Which of 12 crystals of two elements has a band gap of 3.41 eV, within 0.10 eV? The band gap is calculated with HSE06@PBE in GPAW, one candidate at a time. Relaxation of the structures had been done with rev-vdW-DF2 ahead of these runs.

Known values of mean atomic mass for the candidates are as follows.

```
candidate   structure  mean atomic mass (u)
ClF3           Cmc2_1                 23.11
PbO              Pbcm                111.60
ZnCl2            R-3m                 45.43
SnO              Cmce                 67.35
BaO         rock salt                 76.66
InI              Cmcm                120.86
Ge5O6          P2_1/c                 41.74
CdS            P3_221                 72.23
BN                R3m                 12.41
GeF2       P2_12_12_1                 36.88
PbBr2            R-3m                122.34
GaN             P-6m2                 41.87
```

The choice is guided by earlier results for crystals of two elements: where the mean atomic mass is higher, the band gap is mostly smaller. For ClF3, the first candidate, the band gap is 4.61 eV. That is too high, so a crystal with a higher mean atomic mass is next: ZnCl2, whose mean atomic mass is 45.43 u. It gives 5.60 eV. Against expectation, ZnCl2 lands further from the target. Clearly mean atomic mass alone does not decide, and the search continues. Since the result exceeds the target, PbO follows, with a higher mean atomic mass of 111.60 u, and yields 2.98 eV. Below target, so the search moves to a lower mean atomic mass: BaO at 76.66 u gives 3.38 eV. The search ends here, after four runs: this crystal meets the target, 3.41 eV.